Finding the strain along [100] under uniaxial stress that gives B3PN2 (I-4m2) a target isotopically pure lattice thermal conductivity at 300 K

For B3PN2 (I-4m2), the strain along [100] under uniaxial stress is varied until the isotopically pure lattice thermal conductivity at 300 K reaches 158.4 W/(m K) within 4.0 W/(m K). Each run is a PBEsol calculation in Quantum ESPRESSO 7.5. At present, the runs are limited to 0, +1.5, +3 and +4.5 %.

First, at 0 %: 209.0 W/(m K). With the first run at an extreme setting and a result above the target, there is no room to go further out. The search continues with +1.5 % and obtains 187.0 W/(m K). Drawing a straight line through the last two results puts the target near +3.4 %. The closest setting on offer, +3 %, gives 156.5 W/(m K). Since this lies within the tolerance of the target, no further runs are needed.